Which share of Te replaced by S gives Ga2TeSe (single layer) an in-plane Young's modulus of 65 N/m? A deviation of up to 1 N/m is accepted. The in-plane Young's modulus is calculated with PET-OMAD-S in UPET. Runs are possible only at 0, 33.3, 66.7 and 100 %.

A first calculation at 100 % gives 71 N/m. The value from the first run is too high. That run used an extreme setting, so every remaining setting lies on one side. We try 66.7 % next and get 66 N/m. Close enough to the target of 65 N/m. The search ends after two runs.